# Which of the films with (100) faces that contain arsenic has the wanted density of states near the Fermi level

Which of 9 films with (100) faces that contain arsenic comes to a density of states near the Fermi level of 0.362 states/eV per atom, give or take 0.010 states/eV per atom? To find out, PBE calculations in CP2K are run for one candidate at a time.

The table below lists the mean nearest-neighbour distance for each candidate, taken from earlier calculations.

```
candidate,crystal structure,film,mean nearest-neighbour distance (Å)
AlNiPtAs(100),Pmn2_1,7.4 Å,2.39
LaIr2As2(100),P4/nmm,8.7 Å,2.60
CaNi2As2(100),I4/mmm,6.2 Å,2.46
TaNbAsP(100),Imm2,11.8 Å,2.51
CoPdAs(100),Pnma,13.0 Å,2.40
NiAs2(100),Pnnm,11.7 Å,2.33
LaNi2As2(100),P4/nmm,8.5 Å,2.50
WMoSi2As2(100),–,"8 Å, As at the surface",2.63
Ni2Sb3As(100),–,"10 Å, As at the surface",2.45
```

Earlier results for films with (100) faces that contain arsenic point to a tendency for the density of states near the Fermi level to be higher when the mean nearest-neighbour distance is larger, and the search makes use of this. First to be calculated is LaIr2As2(100), which comes out at 0.549 states/eV per atom. Since the result lies above the target, the next candidate should have a smaller mean nearest-neighbour distance. The crystal CaNi2As2(100), with 2.46 Å, gives 0.593 states/eV per atom. Contrary to the rule of thumb, CaNi2As2(100) took the result further from the target, which shows that the mean nearest-neighbour distance does not decide the matter alone. The search goes on. As the result is too high, the search moves to a smaller mean nearest-neighbour distance and takes NiAs2(100) (2.33 Å), which comes out at 0.362 states/eV per atom. With this the result falls inside the tolerance, which identifies the crystal that was looked for.